# Finding a target volume per atom among crystals of two elements

Out of 11 crystals of two elements, we want one whose volume per atom comes to 11.030 Å³, with a tolerance of 0.900 Å³. The volume per atom is computed with PBE+D3(BJ)+SOC in SIESTA 5.4.2, one candidate after another. We already know the mean atomic mass of all candidates. Here it is:

| candidate | mean atomic mass (u) |
|---|---|
| InAs (zinc blende) | 94.87 |
| InN (zinc blende) | 64.41 |
| GaN (zinc blende) | 41.87 |
| BeTe (zinc blende) | 68.31 |
| CsI (rock salt) | 129.91 |
| CaF2 (fluorite) | 26.02 |
| MgI2 (CdI2 type) | 92.70 |
| BaF2 (fluorite) | 58.44 |
| BeSe (zinc blende) | 43.99 |
| SrF2 (fluorite) | 41.87 |
| AlN (zinc blende) | 20.49 |

Among crystals of two elements, a higher mean atomic mass mostly goes with a larger volume per atom, according to earlier results. That helps us decide which candidate to try.

For BeSe, the first crystal we try, the result is 16.991 Å³. Since the result is too high, the next candidate should have a lower mean atomic mass. We take CaF2 (26.02 u) and get 13.591 Å³. Too high. We pick AlN, whose mean atomic mass is lower at 20.49 u, and obtain 10.498 Å³. Its value is close enough to 11.030 Å³, which makes it the crystal we wanted. The search took three runs.